Which of 13 films with (010) faces that contain arsenic has a minimum direct gap of 0.680 eV, within 0.040 eV? The minimum direct gap is calculated with PBE in the unnamed code, one candidate at a time. Earlier calculations give the mean nearest-neighbour distance for every candidate. The values are as follows.

| candidate | crystal structure | film | mean nearest-neighbour distance (Å) |
|---|---|---|---|
| Ga3As2P(010) | Imm2 | 12.0 Å | 2.41 |
| GaIn2Sb2As(010) | Cm | 4.5 Å | 2.59 |
| Al5Ga5In5Sb6As9(010) | – | 10 Å, Sb at the surface | 2.54 |
| Sb2As2Te3S3(010) | C2/m | 4.0 Å | 2.47 |
| In3Sb2As(010) | Imm2 | 6.9 Å | 2.76 |
| AlGaInAs3(010) | Imm2 | 10.4 Å | 2.51 |
| Al5Ga5In5As9P6(010) | – | 10 Å, P at the surface | 2.46 |
| GaIn4As5(010) | Imm2 | 10.8 Å | 2.60 |
| Al2InAs3(010) | Imm2 | 12.4 Å | 2.49 |
| Al2Ga3SbAs4(010) | Imm2 | 4.1 Å | 2.45 |
| In4As2PN(010) | Cm | 4.1 Å | 2.34 |
| Ga2InAs3(010) | Imm2 | 6.2 Å | 2.51 |
| Al3Ga3Sb2As4(010) | Cm | 18.8 Å | 2.51 |

Earlier results for films with (010) faces that contain arsenic show that those with a larger mean nearest-neighbour distance mostly have a smaller minimum direct gap. This guides the choice.

The calculation for Sb2As2Te3S3(010), the first candidate, yields 1.526 eV. This is too high, so a crystal with a larger mean nearest-neighbour distance is next: In3Sb2As(010), with 2.76 Å. It gives 0.654 eV. The result matches the target of 0.680 eV within the tolerance. This crystal is the one looked for.